Target: a lattice parameter a of 4.1105 Å for BaCaZrHfO6 (Pmmm), with a tolerance of 0.0030 Å. We vary the pressure and calculate each case with PET-MAD-S 1.6 in UPET 0.3.1. Any run has to use one of 0, 3, 6 and 9 GPa. Settings in between are not available.

The first run, at 0 GPa, gives 4.1328 Å. The value so far is too high. Since pressure usually shortens the lattice parameters, the next setting to try is 6 GPa, and it gives 4.0876 Å.

Drawing a line through the last two points puts the target near 3.0 GPa. We take 3 GPa, the closest option, and get 4.1093 Å. That is inside the tolerance. No further runs are needed.